We want to know the biaxial strain in the (010) plane at which CrAgO2 (C2/m) has a density of 6.85 g/cm³, to within 0.01 g/cm³. The runs below were done with PBEsol in VASP. Results can be looked up for the settings -1.5, -0.75, 0, +0.75 and +1.5 %, but not for any intermediate setting.

At -0.75 %, the first run gives 6.98 g/cm³.

The value so far is too high. Since stretching a crystal usually lowers its density, the next run moves to 0 %, which gives 6.91 g/cm³.

A linear estimate from the last two runs puts the target near +0.64 %. We use the closest available setting, +0.75 %, and get 6.85 g/cm³.

That is close enough to the target of 6.85 g/cm³, and the search ends after three runs.

For reference, all of these runs are collected in the following table, in the order they were carried out.

| strain (%) | density (g/cm³) |
|---|---|
| -0.75 | 6.98 |
| 0 | 6.91 |
| 0.75 | 6.85 |